To find an effective electron mass of 0.345 mₑ within 0.030 mₑ among 8 crystals of space group Imm2, candidates are calculated one at a time with revTPSS in VASP 6.6.1.

From earlier calculations, the candidates have the following band gaps.

| candidate | band gap (eV) |
|---|---|
| LaLuAl2O6 | 4.4 |
| YAlGaN3 | 1.4 |
| Zn2Hg2PbS5 | 1.1 |
| Cd3TeSeS | 0.7 |
| MgZn2Hg2S5 | 1.1 |
| SiGeSn2O8 | 1.7 |
| Zn3TeSeS | 1.3 |
| LaScAl2O6 | 3.7 |

Among crystals of space group Imm2, a larger band gap has mostly gone with a larger effective electron mass in earlier results. The choice is guided by this. The first candidate, Cd3TeSeS, gives 0.080 mₑ. Being too low, the result calls for a larger band gap. YAlGaN3, with 1.4 eV, gives 0.179 mₑ. A larger band gap should raise the result, so SiGeSn2O8 (1.7 eV) is calculated next, giving 0.223 mₑ. The value falls short of the target, so LaScAl2O6, with a larger band gap of 3.7 eV, comes next and gives 1.481 mₑ. The search stopped without a match. A band gap between 1.7 eV and 3.7 eV would be expected from the results and the guiding rule, but no candidate left to try falls in that range. The value closest to it was 0.223 mₑ, obtained for SiGeSn2O8.